Target for RhRe (P4/mmm): density of 16.580 g/cm³, tolerance 0.009 g/cm³. The setting varied is strain along [110] under uniaxial stress. Calculations use PBE in Quantum ESPRESSO 7.5. The available settings are -1, 0, +1 and +2 %, and no others can be run.

Starting at 0 %: 16.704 g/cm³. Current result: too high. Because stretching a crystal usually lowers its density, +2 % is the setting to try next. The run gives 16.586 g/cm³. This is within tolerance of the target, so the search ends.